This section follows a search through 11 films that contain yttrium for a surface energy of 0.654 J/m², with a tolerance of 0.040 J/m², where each candidate was calculated in turn with MACE-MPA-0 in MACE. The table below lists the mean nearest-neighbour distance of each candidate, as known from earlier calculations.

| candidate | crystal structure | film | mean nearest-neighbour distance (Å) |
|---|---|---|---|
| Y2GaSn2As(010) | Amm2 | 8.8 Å | 2.9702 |
| YRuBi(110) | half-Heusler | 7.1 Å | 2.7971 |
| YClO(100) | P4/nmm | 7.8 Å | 2.4144 |
| YZnAsO(100) | P4/nmm | 7.9 Å | 2.3155 |
| YScIn2N4(11-20) | R-3m | 8.3 Å | 2.2426 |
| Y2ScAlO6(11-20) | R-3 | 8.2 Å | 1.9833 |
| YScAlN3(11-20) | P3m1 | 9.5 Å | 2.0470 |
| Th3Y(111) | Cu3Au type | 5.7 Å | 3.4550 |
| Ba2YTaO6(110) | Fm-3m | 8.9 Å | 2.1680 |
| YTe(11-20) | NiAs type | 10.6 Å | 3.0426 |
| LaYO3(11-20) | P3m1 | 9.5 Å | 2.2670 |

The choice of candidates was guided by a trend seen earlier for films that contain yttrium: where the mean nearest-neighbour distance is larger, the surface energy is mostly lower.

Ba2YTaO6(110) is taken first, and its surface energy comes to 1.288 J/m².

The value is too high, which points to a crystal with a larger mean nearest-neighbour distance, and YTe(11-20), whose mean nearest-neighbour distance is 3.0426 Å, yields 0.672 J/m².

That matches 0.654 J/m² within the tolerance, so this crystal is the one being looked for.